Among 10 crystals that contain tungsten, the aim is a minimum direct gap of 1.126 eV within 0.020 eV. Candidates are calculated one after another with LDA (VWN) in FLEUR. Geometries come from an earlier relaxation with rev-vdW-DF2. The mean atomic mass, already known, is listed for each candidate below.

| candidate | structure | mean atomic mass (u) |
|---|---|---|
| WSe2 | P6_3/mmc | 113.93 |
| WMoTe3Se | P-3m1 | 123.59 |
| WMoTeSe3 | P3m1 | 107.38 |
| W3MoSe6S2 | P3m1 | 98.78 |
| W2SeS3 | Pm | 90.47 |
| W2TeSe3 | P3m1 | 122.03 |
| WS2 | P6_3/mmc | 82.65 |
| WTe2 | P6_3/mmc | 146.35 |
| W2Se3S | P3m1 | 106.11 |
| WMoSe4 | P-6m2 | 99.28 |

Since earlier results for crystals that contain tungsten show a smaller minimum direct gap mostly where the mean atomic mass is higher, the candidates are chosen with this in mind.

First comes WS2, whose minimum direct gap comes out as 1.778 eV.

This is too high, so a crystal with a higher mean atomic mass comes next: W2TeSe3, whose mean atomic mass is 122.03 u. It gives 1.125 eV.

That is close enough to 1.126 eV, so the search stops after two runs.